Biaxial strain in the (001) plane as a control on the volume per atom of ScInN2 (P4/mmm)

We ask at which biaxial strain in the (001) plane the volume per atom of ScInN2 (P4/mmm) reaches 11.709 Å³, within 0.020 Å³, and answer this with calculations using r2SCAN in VASP 6.6.1. Only the settings -3, -2, -1 and 0 % enter the calculations, so the answer must come from among them.

A first run at 0 % returns 12.121 Å³. The current result is too high, and stretching a crystal usually gives it more volume. The next run therefore uses -1 % and yields 11.980 Å³.

A straight line through the last two runs reaches the target at about -2.9 %. The nearest available setting is -3 %, and it gives 11.706 Å³. This is within the tolerance of the target value, so the search ends.